SnS2 (CdI2 type): the biaxial strain in the (0001) plane for a given mean nearest-neighbour distance

Wanted is the biaxial strain in the (0001) plane at which the mean nearest-neighbour distance of SnS2 (CdI2 type) comes to 2.5893 Å, give or take 0.0010 Å. The answer comes from calculations with PBE+D3(BJ) in GPAW 26.7.0. Runs are possible only at -1, -0.5, 0, +0.5 and +1 %.

The search starts at 0 %. The result is 2.5798 Å. So far the value is too low. It is known that stretching a crystal usually moves its atoms apart. This points to +1 % as the next setting. The result is 2.5899 Å. This is within the tolerance of the target. The search ends with two runs in total.